Goal: a lattice parameter a of 4.1276 Å for ZnHgTeS (R3m), within 0.0080 Å, by choosing the pressure. Method: r2SCAN, run in GPAW. Runs are available only at 0, 2, 4, 6 and 8 GPa.

The starting point is 8 GPa. There the value is 4.0980 Å.

At this point the value is too low. A known fact helps here: pressure usually shortens the lattice parameters. It points the search toward 6 GPa. The value for 6 GPa is 4.1313 Å.

The result is close enough to 4.1276 Å. The search is complete after two runs.

An interpolation between runs places exactly 4.1276 Å at about 6.22 GPa.